Which of 13 crystals of space group R3 that contain oxygen has a volume per atom of 10.9 Å³, within 0.2 Å³? We calculate the volume per atom for one candidate at a time, with PBE in VASP. The table gives the known mean atomic mass of each candidate.

| candidate | mean atomic mass (u) |
|---|---|
| MgZnSi2O6 | 24 |
| LuFeBi2O6 | 74 |
| Sc2AlGa3In2O12 | 37 |
| BaHfFe2O6 | 52 |
| MgZnSn2O6 | 42 |
| YGaIn2O6 | 48 |
| LuGa2InO6 | 53 |
| Ti2RuBiO6 | 50 |
| MgZnSiGeO6 | 29 |
| TiCr3O6 | 30 |
| MgZnGe2O6 | 33 |
| Li4Ta3NbO12 | 43 |
| Sn3PO4F3 | 46 |

We draw on earlier results for crystals of space group R3 that contain oxygen. In these, a higher mean atomic mass mostly means a larger volume per atom. That steers the choice.

Candidate one is Ti2RuBiO6. The calculation gives 11.8 Å³. The result lies above the target. The next candidate needs a lower mean atomic mass. We take Sn3PO4F3 (46 u) and get 18.8 Å³. Here the guide does not hold. Sn3PO4F3 moves away from the target, so the mean atomic mass is not the whole story. We go on. We need a lower value, so we move to a lower mean atomic mass. MgZnSiGeO6 has 29 u and gives 9.7 Å³. We draw a straight line through the last two points. It predicts the target near a mean atomic mass of 31 u. The closest remaining candidate is TiCr3O6 (30 u). Its result is 10.0 Å³. Too low. MgZnGe2O6 has a higher mean atomic mass, 33 u. Its result is 10.2 Å³. The value falls short. We choose Sc2AlGa3In2O12, whose mean atomic mass of 37 u is higher. The calculation yields 11.0 Å³. That matches the target of 10.9 Å³, and we stop here after six runs.